To find the biaxial strain in the (001) plane at which Hf4CuAu (C2/m) has a volume per atom of 19.335 Å³ within 0.030 Å³, runs at several settings are calculated with PBE in VASP. Calculations are available only at -3, -2, -1 and 0 %.

At -1 %, the first calculation gives 19.531 Å³. So far the value is too high. It is known that stretching a crystal usually gives it more volume, and this points to -3 % as the next setting. The calculation there gives 19.117 Å³. By a linear estimate from the last two runs, the target lies at about -1.9 %. The closest setting that can be used is -2 %, and it gives 19.326 Å³. The target is reached within the tolerance, and the search finishes here.

All the runs described above are collected in the following table, in the order they were carried out.

| strain (%) | volume per atom (Å³) |
|---|---|
| -1 | 19.531 |
| -3 | 19.117 |
| -2 | 19.326 |